This report tracks a search for the strain along [111] under uniaxial stress that brings the maximum zone-centre phonon frequency without LO shift of TiN (rock salt) to 529.9 cm⁻¹ within 0.6 cm⁻¹, using PBEsol in the unnamed code. Only the settings -0.75, 0, +0.75 and +1.5 % are available for runs.

Run 1 at 0 % gives 536.2 cm⁻¹.
The value is too high. With one run the direction is unknown, so we try +1.5 %, which gives 529.8 cm⁻¹.
That lies within tolerance of the target of 529.9 cm⁻¹. The search ends after two runs.
Interpolated between runs, exactly 529.9 cm⁻¹ corresponds to about +1.477 %.